The task is to find, among 13 crystals of space group I4mm, one with a formation energy of -3.30 eV/atom, give or take 0.08 eV/atom. Each candidate is calculated in turn with MACE-MPA-0 in MACE 0.3.16.

Each candidate's mean nearest-neighbour distance is already known from past calculations. The table gathers them in one place.

```
candidate     mean nearest-neighbour distance (Å)
GdCo2SiGe                                    2.45
Ti3Al2Cu2                                    2.64
TiTaNbN3                                     2.12
HfRuPb2O6                                    2.17
EuGaRu2As                                    2.61
ZrTiCu                                       2.74
La4Zn8AsP3C4                                 2.31
TiAl2RuW                                     2.65
NbW4Si9Ge                                    2.62
CaYAlO4                                      2.00
MnFeCo                                       2.47
ScBiSO2                                      2.35
CoPdRuSi6                                    2.37
```

Among crystals of space group I4mm, a larger mean nearest-neighbour distance usually goes with a higher formation energy. The search uses this as a guide.

The search opens with NbW4Si9Ge. Its formation energy is -0.34 eV/atom. This is above the target. A candidate with a smaller mean nearest-neighbour distance should help, and TiTaNbN3 has one, at 2.12 Å. Its result is -1.24 eV/atom. The result is too high. The next pick is CaYAlO4, with a smaller mean nearest-neighbour distance of 2.00 Å. It returns -3.34 eV/atom. That result is close enough to the target of -3.30 eV/atom. The search ends with this crystal.